It was to be found at which strain along [0001] under uniaxial stress the volume per atom of ZnTe (P6_422) comes to 25.10 Å³, within 0.01 Å³. For this, calculations were run with WC in GPAW. Only 0, +0.75, +1.5 and +2.25 % are available as settings for these runs.

At 0 %, the first run gave 25.04 Å³. It is known that stretching a crystal usually gives it more volume. With the current value too low, the search was therefore moved to +1.5 %, where 25.17 Å³ was found. The last two runs, joined by a straight line, reach the target at about +0.69 %. The run at +0.75 %, the nearest available setting, gave 25.10 Å³. That meets the target: at +0.75 %, a value of 25.10 Å³ was obtained, after three runs in total.